## The biaxial strain in the (0001) plane required for a target in-plane stress in AlGa2As2P (P3m1)

We sought the biaxial strain in the (0001) plane at which the in-plane stress of AlGa2As2P (P3m1) reaches 0.7 GPa within 0.2 GPa, using PBE calculations in the unnamed plane-wave code. Calculations are available only at the following settings: -1, -0.5, +0.5 and +1 %.

We began at +1 %, which yields 1.5 GPa.

Because more stretching needs more tensile stress, a value that is too high indicates on which side the target lies. The next run was therefore made at +0.5 % and yielded 0.8 GPa.

This agrees with the target of 0.7 GPa within the tolerance, and the search ends after two runs.